# Finding the biaxial strain in the (100) plane that gives PdSn (Pnma) the wanted density

This memo tracks a search on PdSn (Pnma). The biaxial strain in the (100) plane is varied until the density is 9.443 g/cm³ within 0.010 g/cm³. All runs use PBEsol in CP2K. The calculations cover -2, -1, 0, +1 and +2 %. No other settings are available.

Start at +2 %. Result: 9.310 g/cm³.
The value so far is too low. Since stretching a crystal usually lowers its density, the next setting is +1 %. It gives 9.370 g/cm³.
A linear estimate puts the target near -0.2 %. The run at 0 %, the nearest available, gives 9.437 g/cm³.
This is within the tolerance. The search ends after three runs.